I looked for the biaxial strain in the (001) plane at which the density of AlGaIn2Sb4 (Fmm2) reaches 5.394 g/cm³, within 0.006 g/cm³, by calculating it with MACE-MPA-0+D3(BJ) in MACE. Only -1.5, -0.75, 0, +0.75 and +1.5 % can be used as settings.

At 0 %, the first calculation yields 5.350 g/cm³. At this point the result was too low. It is known that stretching a crystal usually lowers its density, so the next run used −0.75 % and gave 5.380 g/cm³. The change was in the right direction but too small. Going further, to −1.5 %, gives 5.411 g/cm³. Since the target of 5.394 g/cm³ lies between the results of the adjacent settings −1.5 % and −0.75 %, and neither is within the tolerance, the search stops here without a match. I take −0.75 % as the closest setting (5.380 g/cm³). A linear estimate puts the target at about −1.09 %.